Matching a target maximum zone-centre phonon frequency without LO shift within crystals that contain arsenic

The study searches 12 crystals that contain arsenic for one with a maximum zone-centre phonon frequency without LO shift of 436 cm⁻¹, within 50 cm⁻¹. We compute the maximum zone-centre phonon frequency without LO shift for one candidate after another, using rVV10 in the unnamed code.

The following table collects the mean nearest-neighbour distance of the candidates, taken from earlier calculations.

| candidate | structure | mean nearest-neighbour distance (Å) |
|---|---|---|
| Ge2As2Te5 | P-3m1 | 2.9598 |
| AsP3 | Cm | 2.2937 |
| Al2B2AsN3 | P-6m2 | 1.9098 |
| AlGa2BAs4 | Pmm2 | 2.2303 |
| As3PS6 | Pm | 2.3114 |
| As3PTe6 | Pm | 2.7382 |
| YPbAsI2 | P-6m2 | 3.0947 |
| InB3As2N2 | Pmm2 | 1.6771 |
| ScPbAsI2 | P-6m2 | 3.0152 |
| PbAs2Te2Se2 | R-3m | 2.9182 |
| AlB3As2N2 | Pmm2 | 1.6386 |
| InPbAsI2 | P-6m2 | 3.0147 |

Earlier work on crystals that contain arsenic shows the maximum zone-centre phonon frequency without LO shift mostly falling as the mean nearest-neighbour distance rises, so candidates with a larger mean nearest-neighbour distance are expected to have a lower maximum zone-centre phonon frequency without LO shift.

The first candidate is Ge2As2Te5, and its maximum zone-centre phonon frequency without LO shift comes out as 176 cm⁻¹. The value falls short, so we move to As3PTe6, with a smaller mean nearest-neighbour distance of 2.7382 Å. It returns 247 cm⁻¹. A linear estimate from the last two results suggests a mean nearest-neighbour distance of about 2.1483 Å. Among those left, AlGa2BAs4 is closest with 2.2303 Å. Its result is 614 cm⁻¹. A linear estimate from the last two results suggests a mean nearest-neighbour distance of about 2.4766 Å. Among those left, As3PS6 is nearest, at 2.3114 Å. Its result is 412 cm⁻¹. It is the crystal the search is after, so no further candidate is checked.